## Tuning the mean nearest-neighbour distance of Sr2Ti2Sb2OF2 (I4/mmm) by biaxial strain in the (001) plane

The aim was to find the biaxial strain in the (001) plane at which the mean nearest-neighbour distance of Sr2Ti2Sb2OF2 (I4/mmm) reached 2.431 Å, within 0.001 Å. This was done with PBEsol calculations in SIESTA. Runs could be performed only at 0, +0.75, +1.5 and +2.25 %.

The search began at 0 %, which gave 2.415 Å. At this stage the result was too low. It is known that stretching a crystal usually moves its atoms apart, so the search moved to +1.5 %. There the value was 2.431 Å. Since this fell within the tolerance, the search stopped after two runs.